**Thickness of a film with (11-20) faces as a control on the work function of TaMoCN (P-6m2)**

Our target is a work function of 4.04 eV for TaMoCN (P-6m2), within 0.03 eV. We vary the thickness of a film with (11-20) faces and calculate each setting with PBEsol in the unnamed code. Here the calculation accepts only a few settings, namely 5.4, 7.2, 9 and 10.8 Å.

A first calculation at 9 Å gives 3.60 eV. Too low. With only one run we lack a direction, so we calculate at 10.8 Å and find 3.45 eV. This step takes us further from the target, so we try 5.4 Å on the opposite side. It gives 4.03 eV. With this value inside the tolerance, the search is complete after three runs.